The aim is to locate the thickness of a hydrogen-capped film with (111) faces for which the minimum direct gap of C (diamond) comes to 3.38 eV within 0.01 eV, using HSE06@PBE in GPAW. Before these calculations, all structures had been relaxed with PBEsol. We can run the calculation at 6.2, 8.2, 10.3 and 12.3 Å and at no other setting.

At 8.2 Å, the first result is 3.57 eV. The result lies above the target, and a second run at 12.3 Å is needed to see which way the value moves. It comes out at 3.38 eV. That is within the tolerance of the target, so the search stops here.